# The biaxial strain in the (001) plane at which W2MoSe3S3 (Cm) reaches a target density

We want to find the biaxial strain in the (001) plane at which the density of W2MoSe3S3 (Cm) reaches 7.934 g/cm³, within 0.020 g/cm³. We answer this with calculations using PET-OMat-S+D3(BJ) in UPET. Only the following settings are possible for the runs: -1.6, -0.8, 0, +0.8 and +1.6 %.

The first result, at +1.6 %, is 7.623 g/cm³. It is known that stretching a crystal usually lowers its density. The current value is too low, so the next setting was +0.8 %. This run gave 7.724 g/cm³. Fitting a straight line to the last two runs, we expect the target at about -0.86 %. We run at -0.8 %, as close as we can get. The result is 7.936 g/cm³. So the target of 7.934 g/cm³ is met within the tolerance. It took three runs.